# Finding a crystal with a given minimum direct gap among crystals that contain aluminium

Using LDA in SIESTA 5.4.2, we look for a crystal with a minimum direct gap of 1.424 eV, within 0.080 eV, among 13 crystals that contain aluminium. The candidates are calculated one by one. The structures used here come from an earlier relaxation with PBE.

Before starting, here is the mean atomic mass of every candidate:

| candidate | mean atomic mass (u) |
|---|---|
| Al2CdSe4 (spinel) | 69 |
| Sc2AlIn3N6 (Cm) | 45 |
| Al3SbAs2 (Imm2) | 59 |
| InAlN2 (Pmn2_1) | 42 |
| Ga3AlN4 (C2/m) | 37 |
| TaAlO4 (Pbcn) | 45 |
| CsAlSiO4 (P6_3) | 36 |
| YAlGaN3 (Cm) | 38 |
| AlSbO4 (P3_121) | 35 |
| AlIn2N3 (Cmc2_1) | 50 |
| Sc2AlGaN4 (Cm) | 30 |
| GaAlN2 (R3m) | 31 |
| BaZrAl2O6 (Imm2) | 38 |

For crystals that contain aluminium, a higher mean atomic mass mostly goes with a smaller minimum direct gap, according to earlier results. This helps us decide which candidate to try. Starting with Al3SbAs2, we get a minimum direct gap of 1.121 eV. We need a higher result, which points to a lower mean atomic mass. Sc2AlIn3N6, with 45 u, gives 1.268 eV. Drawing a straight line through the last two points, we expect the target at a mean atomic mass of about 30 u. We pick Sc2AlGaN4, whose mean atomic mass of 30 u is nearest, and get 1.413 eV. That meets the target of 1.424 eV within the tolerance, so this is the crystal we wanted.